Among 14 crystals that contain silicon, we look for an effective electron mass of 0.307 mₑ, allowing a tolerance of 0.040 mₑ. The effective electron mass is computed with revTPSS in VASP, one candidate at a time. The crystal structures had been relaxed with PBE before these calculations. Values of the minimum direct gap are already available for all candidates from earlier calculations and are summarized in the following table.

```
candidate,structure,minimum direct gap (eV)
Si9Ge5,Cm,0.90
SiGe2Sn3N8,Pm,0.89
LuYSi2O7,C2/m,4.95
TaInSi2O8,I-4m2,3.93
TiSiC2,P6_3mc,1.00
Si3SnO8,Cmmm,3.23
Li2In2SiGe3O12,P1,3.01
YAlSi2O7,C2/m,4.94
Si9Ge5,R3m,0.90
Mg2SiSnN4,C2,2.14
Si3CO8,Cmmm,2.05
TaAlSi2O8,I-4m2,4.31
Si3GeO8,Cmmm,3.77
La3Si2N3O4,Immm,1.40
```

Earlier results for crystals that contain silicon show that those with a larger minimum direct gap mostly have a larger effective electron mass. This tendency guides the choice among the candidates.

The first candidate is Mg2SiSnN4, with an effective electron mass of 0.233 mₑ. The result lies below the target. Moving to a larger minimum direct gap, we calculate Si3SnO8 (minimum direct gap 3.23 eV) and find 0.324 mₑ. No further crystals need to be examined, since this one meets the target within the tolerance.